My goal was a lattice parameter c of 3.3878 Å for PbO2 (rutile), within 0.0004 Å, by adjusting the pressure. I did the calculations in GPAW 26.7.0 at the r2SCAN level. The settings available to me are 0, 1.5, 3 and 6 GPa, and nothing in between.

I began with 0 GPa, which gave 3.3961 Å. The last result was too high, and since pressure usually shortens the lattice parameters, 3 GPa was the sensible next setting. That run gave 3.3920 Å. Following a straight line through the last two results, I expected the target near 6.1 GPa. So I tried 6 GPa, the nearest setting, and got 3.3876 Å. That falls within the tolerance, so I did not need further runs. It took three runs in all.